This search looks among 11 crystals that contain tin for one with a band gap of 2.36 eV, within 0.10 eV. Candidates are calculated one by one with PBE in PySCF. The structures used here were relaxed with PBEsol before these calculations were made. The candidates and their known mean atomic masses are listed below.

| candidate | structure | mean atomic mass (u) |
|---|---|---|
| Sn2SeS | P2_1/m | 87 |
| Sn2SeS | Pmn2_1 | 87 |
| ZrSnTe3 | R3m | 119 |
| SiGe2Sn | P3m1 | 73 |
| GeSnSb4Se8 | Cm | 94 |
| SiGeSn2O8 | Pm | 39 |
| Ca2TiSnO6 | Pmm2 | 34 |
| Si5SnC2 | Amm2 | 35 |
| GeSnTe2 | Pmmm | 112 |
| Sr2TiSnO6 | P4/mmm | 44 |
| K2SnCl6 | Fm-3m | 46 |

For crystals that contain tin, earlier results link the mean atomic mass and the band gap. A higher mean atomic mass mostly means a smaller band gap. The choice of candidates follows this rule. The search begins with GeSnSb4Se8. Its band gap is 0.00 eV. This is under the target. Next is Ca2TiSnO6, with a lower mean atomic mass of 34 u. The result is 2.74 eV. Joining the last two results by a straight line points to a mean atomic mass near 42 u. Sr2TiSnO6 is nearest among those left, with 44 u, and gives 2.80 eV. The result for Sr2TiSnO6 moved away from the target, against the rule of thumb. So the mean atomic mass is not all that counts. The search goes on. Since the value is too high, we move to a higher mean atomic mass. The candidate is K2SnCl6 (46 u), which gives 2.32 eV. This crystal is the one we looked for. The search ends here.